Among 9 crystals of space group Cmmm, we look for one whose formation energy is -3.431 eV/atom, give or take 0.100 eV/atom, using MACE-MPA-0 in MACE to calculate one candidate after another.

Earlier calculations supply one number per candidate, the mean nearest-neighbour distance:

```
candidate,mean nearest-neighbour distance (Å)
TiMo,2.68
BaCaAl4Ga4,2.78
InCo2Ni,2.64
Al4CoPtRh2,2.55
Mn3Co2NiGe6,2.45
Y2ScTaO7,2.11
Na6CuAuO4,2.12
TaBiO4,2.06
La2ScAl3O9,2.01
```

Earlier results for crystals of space group Cmmm show that those with a larger mean nearest-neighbour distance mostly have a higher formation energy. This guides the choice of the next candidate.

The search starts with BaCaAl4Ga4, whose formation energy turns out to be -0.356 eV/atom. The value is above the target, so the next choice is Y2ScTaO7, with a smaller mean nearest-neighbour distance of 2.11 Å, and it gives -3.391 eV/atom. That matches the target of -3.431 eV/atom within the tolerance, so the search ends with this crystal.